### Reaching a set lattice parameter a in ZnAlGaSe4 (I-4) by changing the pressure

The question is at which pressure the lattice parameter a of ZnAlGaSe4 (I-4) reaches 5.5471 Å, within 0.0040 Å. We answer it with r2SCAN calculations in the unnamed code. Only 0, 0.5, 1 and 2 GPa are possible settings for a run here.

At 0 GPa the result is 5.5676 Å. The value so far is too high. Since pressure usually shortens the lattice parameters, the next setting to try is 1 GPa, and it gives 5.5238 Å. Fit a straight line to the last two results and the target lands at roughly 0.47 GPa. At 0.5 GPa, the nearest setting, we get 5.5451 Å. The result matches 5.5471 Å within the tolerance, which ends the search after three runs.